Screening crystals of four elements for a set value of minimum direct gap

The search concerns 13 crystals of four elements. The aim is to find one with a minimum direct gap of 4.15 eV ± 0.20 eV, calculating the candidates one at a time with PBEsol+D3(BJ) in SIESTA 5.4.2.

The candidates and their known mean atomic masses are listed here.

```
candidate   structure  mean atomic mass (u)
AlGa2SbAs2      I-4m2                 73.01
Cs2NaBiF6       Fm-3m                 61.18
CsLiSnN2        P-4m2                 57.31
BaSrPb2O6        Imm2                 73.53
MgCdS2O8         Amm2                 27.40
CaCdS2O8         Amm2                 28.72
Zn3HgSe2S2       Pmm2                 77.35
Mg2ZnCdO4          Cm                 36.30
Mg3Zn3Te5S       P3m1                 78.26
Mg2ZnCdO4        P3m1                 36.30
SrCdS2O8         Amm2                 32.68
AlGa2InO6          Cm                 37.72
In4TeSe2S          Pm                 97.11
```

In earlier results for crystals of four elements, the mean atomic mass and the minimum direct gap mostly move in opposite directions: a higher mean atomic mass comes with a smaller minimum direct gap. The search uses this.

1. The first candidate is Mg2ZnCdO4 (Cm). Its minimum direct gap comes out as 1.38 eV.
2. A value below the target calls for a lower mean atomic mass. The choice is MgCdS2O8, whose mean atomic mass is 27.40 u, and its result is 4.54 eV.
3. Joining the last two results by a straight line gives a mean atomic mass of about 28.50 u for the target. CaCdS2O8, whose mean atomic mass is 28.72 u, is the nearest remaining choice and gives 4.17 eV.

This crystal is the one sought, and the search ends.